Targeting a given shear modulus within crystals of space group R3

Target: a shear modulus of 27.9 GPa within 3.0 GPa, among 11 crystals of space group R3. Each candidate was calculated individually with SevenNet-0 using SevenNet 0.13.0. Values of the mean nearest-neighbour distance from earlier calculations are collected below for all candidates.

| candidate | mean nearest-neighbour distance (Å) |
|---|---|
| Hf2FeNiO6 | 2.0513 |
| LiTi2InO6 | 1.9297 |
| Mg2SiGeO6 | 1.8680 |
| MgZn5S6 | 2.3688 |
| Co4Se5S3 | 2.3413 |
| Cd2SiGeO6 | 1.9123 |
| LuScAlInO6 | 2.0114 |
| ScAlO3 | 1.9457 |
| MgZrCdGeO6 | 1.9921 |
| Si3Ge3N8 | 1.7743 |
| MgHfZnSnO6 | 2.0386 |

Earlier results for crystals of space group R3 show that those with a larger mean nearest-neighbour distance mostly have a lower shear modulus. This trend guided the choice of candidates. The first candidate is Cd2SiGeO6, with a shear modulus of 46.9 GPa. To lower the result, a candidate with a larger mean nearest-neighbour distance was selected: MgHfZnSnO6, with 2.0386 Å. It gives 73.3 GPa. Against the rule of thumb, MgHfZnSnO6 lies further from the target. Other factors than the mean nearest-neighbour distance evidently matter. The search continues. Since the value exceeds the target, Co4Se5S3 was taken next because of its larger mean nearest-neighbour distance of 2.3413 Å. The result is 47.0 GPa. Too high. Moving to a larger mean nearest-neighbour distance, the next candidate is MgZn5S6 (2.3688 Å), which yields 27.9 GPa. With this result within the tolerance, the search is complete. It required four runs.